### Tuning the lattice parameter a of SiGe2C (Pmm2) by pressure

For SiGe2C (Pmm2), the pressure that gives a lattice parameter a of 3.4737 Å, within 0.0030 Å, is sought with PBEsol calculations in VASP 6.6.1. Available settings for runs: 0, 2.5, 5 and 7.5 GPa, and none in between.

Starting at 0 GPa gives 3.5353 Å. The value so far is too high. Since pressure usually shortens the lattice parameters, the next run uses 5 GPa, which gives 3.4942 Å.

On a straight line through the last two points, the target lies at about 7.5 GPa. A run at the nearest setting, 7.5 GPa, gives 3.4749 Å. That is close enough to 3.4737 Å, within tolerance, so no further run is made.

The table below lists each run in the order it was made.

```json
[
  {"pressure (GPa)": 0, "a (Å)": 3.5353},
  {"pressure (GPa)": 5, "a (Å)": 3.4942},
  {"pressure (GPa)": 7.5, "a (Å)": 3.4749}
]
```